**A target electron affinity among sheets that contain selenium**

Suppose we want a crystal with an electron affinity of 4.64 eV, give or take 0.07 eV, among 13 sheets that contain selenium. We calculate the electron affinity of the candidates one by one with optB86b-vdW, using VASP 6.6.1. Keep in mind that a different method, PBE+D3(BJ), was used to relax the crystal structures before these calculations were done. We begin with what earlier calculations tell us: the band gap of every candidate, shown in the table below.

```
candidate          form  band gap (eV)
ZrSe3      single layer            0.3
GaInSe2    single layer            1.6
HfSe2      single layer            0.9
MoSe2      single layer            1.6
SnSeS          3 layers            0.7
InSe       single layer            1.6
BiSbTe2Se      2 layers            0.4
W2SeS3         2 layers            1.3
GaSe           3 layers            1.2
WSeS       single layer            1.8
BiSbTeSe2  single layer            0.9
W2TeSe3        2 layers            1.0
MoSeS      single layer            1.7
```

For sheets that contain selenium, earlier results show that the band gap and the electron affinity mostly move in opposite directions, so that a larger band gap goes with a smaller electron affinity. We used this trend to pick the next candidate. The first candidate is W2TeSe3, and its electron affinity comes out as 3.62 eV. We need to bring the value up, so the next crystal should have a smaller band gap. We pick ZrSe3 (0.3 eV) and get 5.08 eV. A straight line through the last two results puts the target at a band gap of about 0.5 eV. Of the candidates left, BiSbTe2Se comes nearest, with 0.4 eV, and it gives 4.63 eV. This crystal is therefore the one we set out to find, with 4.64 eV as the target, and no further candidates needed checking.